The aim was to identify, among 11 crystals of two elements, a crystal whose longitudinal speed of sound equals 10.4 km/s to within 0.3 km/s. Calculations at the PET-OMat-S+D3(BJ) level were run with UPET for one candidate at a time.

The volume per atom of each candidate is known from earlier calculations and is listed below.

| candidate | volume per atom (Å³) |
|---|---|
| CdTe (wurtzite) | 34.7 |
| CdTe (zinc blende) | 34.7 |
| InAs (wurtzite) | 28.6 |
| AlN (wurtzite) | 10.4 |
| MgTe2 (Pa-3) | 28.4 |
| BaS (rock salt) | 32.6 |
| InN (wurtzite) | 15.7 |
| TeSe11 (C2) | 25.7 |
| Si3N4 (I-43d) | 9.6 |
| K2S (antifluorite) | 33.0 |
| MgS (wurtzite) | 22.2 |

In earlier results for crystals of two elements, candidates with a larger volume per atom mostly showed a lower longitudinal speed of sound. The search is directed accordingly.

For K2S, calculated first, the result was 4.2 km/s. Since the last result was too low, a candidate with a smaller volume per atom was taken. For InN (15.7 Å³), 5.5 km/s was obtained. A result below the target was obtained, so Si3N4 was selected, having a smaller volume per atom of 9.6 Å³. The calculation gave 11.7 km/s. Drawing a straight line through the previous two results pointed to a volume per atom of about 10.9 Å³. Among those left, AlN (10.4 Å³) was closest. Its result was 10.5 km/s. This crystal meets the tolerance and is recorded as the result of the search, which required four runs.